Calculations with PBEsol in VASP 6.6.1 determine the strain along [001] under uniaxial stress at which the minimum direct gap of Zr2SiGeO8 (I-4) comes to 4.14 eV, within 0.01 eV. Settings other than -3.6, -2.4, -1.2 and 0 % are not available.

The first run, at 0 %, gives 4.22 eV. The first run used an extreme setting and gave a value that is too high, which leaves settings on one side only. The next is -2.4 %, giving 4.12 eV. The results at -2.4 % and 0 % bracket the target. A run at -1.2 %, between them, gives 4.17 eV. No setting meets the tolerance. The target 4.14 eV lies between the results for -2.4 % and -1.2 %, but neither is close enough. The nearest is -2.4 %, with 4.12 eV. Linear interpolation reaches the target at about -1.9 %.